Among 13 crystals that contain oxygen, the target is a density of 6.67 g/cm³ to within 0.10 g/cm³. Calculations use LDA in VASP and treat one candidate at a time. The mean atomic mass of each candidate is already known and listed below.

```
candidate           mean atomic mass (u)
CaNb2O6 (Pbcn)                        36
CeO2 (I4_1/amd)                       57
Sr2ZrHfO6 (P4/mmm)                    54
Ba2TiSnO6 (P4mm)                      54
MgSi2O4 (Imma)                        21
Sc2AlGaO6 (P-6m2)                     28
InCuO (Cmme)                          65
BaMnSO2 (P4/mmm)                      51
CaZnO2 (P-4m2)                        34
SiGeO4 (Pc)                           27
GaCuO2 (P3m1)                         41
Zn5CdS5O (P3m1)                       51
RuO2 (rutile)                         44
```

Among crystals that contain oxygen, a higher mean atomic mass has mostly gone with a higher density in earlier results, and the search uses this as a guide.

For CaZnO2, the first candidate, the density comes out at 4.14 g/cm³.

Too low. Next is CeO2, whose mean atomic mass is higher at 57 u. Result: 5.49 g/cm³.

That is too low, so a crystal with a higher mean atomic mass comes next: InCuO, with a mean atomic mass of 65 u. It gives 6.63 g/cm³.

Result: InCuO, with 6.63 g/cm³, meets the target of 6.67 g/cm³.